### Mo (bcc): pressure needed for a given Fermi velocity

At which pressure does Mo (bcc) have a Fermi velocity of 8.34 ×10⁵ m/s? Tolerance 0.02 ×10⁵ m/s. Runs use PBEsol in Quantum ESPRESSO. The available settings are 0, 5, 10 and 20 GPa. Nothing in between can be run.

First run at 0 GPa: 8.08 ×10⁵ m/s. The first run used the setting at one end of the range. Its value was too low. Only settings on one side are left, so 5 GPa is next. It gives 8.21 ×10⁵ m/s. By a straight line through the last two points, the target lies at about 10.0 GPa. The run at 10 GPa, the closest setting available, gives 8.34 ×10⁵ m/s. Close enough to 8.34 ×10⁵ m/s. Search done after three runs.